Finding the biaxial strain in the (001) plane that gives Si11Ge (Cm) the wanted volume per atom

Here's the question: at which biaxial strain in the (001) plane does the volume per atom of Si11Ge (Cm) reach 19.62 Å³, to within 0.03 Å³? We answer it with r2SCAN calculations in VASP. Our options for the calculation are -2.4, -1.6, -0.8 and 0 %. Any answer has to be one of these.

Our first run is at 0 %, and it returns 20.30 Å³.

So far the result is too high. We know that stretching a crystal usually gives it more volume. That points us to −0.8 %, which comes out at 20.08 Å³.

A linear estimate from the last two runs points to about −2.47 %. Taking the nearest available setting, −2.4 %, we get 19.63 Å³.

This one meets the target, since −2.4 % gives 19.63 Å³, and we needed three runs to get there.